The aim is to find the share of Hf replaced by Zr at which the lattice parameter c of HfRe2 (P6_3/mmc) reaches 8.5745 Å within 0.0010 Å. Each run uses PBEsol in GPAW. Only the settings 0, 25, 50, 75 and 100 % are available for calculation.

A first calculation at 75 % gives 8.5821 Å.

Too high a value results. A second run at 50 % is made to find the direction and gives 8.5744 Å. This result matches the target of 8.5745 Å within the tolerance. The search ends here, after two runs.